At which pressure does the lattice parameter c of MgMnSe2 (P-4m2) come to 5.8613 Å, within 0.0030 Å? The search answers this with r2SCAN calculations in the unnamed code. Calculations are available only at 0, 0.5, 1 and 1.5 GPa.

A first calculation at 1.5 GPa yields 5.8460 Å. A result that is too low calls for a change of setting. The change is chosen because pressure usually shortens the lattice parameters. 1 GPa is taken next. It yields 5.8631 Å. The result matches the target of 5.8613 Å within the tolerance. No further run is needed. Interpolation between the runs puts exactly 5.8613 Å at about 1.053 GPa.